## Finding the share of Rb replaced by K that gives Rb4SeS4 (P-43m) a set mean nearest-neighbour distance

GPAW calculations with PBE guide the search. The target is a mean nearest-neighbour distance of 2.796 Å for Rb4SeS4 (P-43m), within 0.003 Å. We vary the share of Rb replaced by K. We can run the calculation only at 0, 25, 50, 75 and 100 %.

At 0 % the calculation gives 2.835 Å. The first run used a setting at one end of the range and gave a value that is too high. Only settings on one side remain. The next run therefore uses 50 %, which gives 2.797 Å. This meets the target of 2.796 Å. The search ends.